The aim here is to find the share of Mg replaced by Zn that gives Mg3Si2GeP6 (P31m) a mean nearest-neighbour distance of 2.2751 Å, within 0.0010 Å. I ran the calculations with r2SCAN in VASP. Runs can be done at 0, 33.3, 66.7 and 100 % and at no other setting.

The first run, at 0 %, gave 2.2832 Å. The first run, made at the limit of the available settings, produced a value that was too high. All remaining candidates therefore lay on one side of it, and of these I took 33.3 %, which gave 2.2758 Å. Since this lies within the tolerance, no further runs were needed. The search took two runs in total.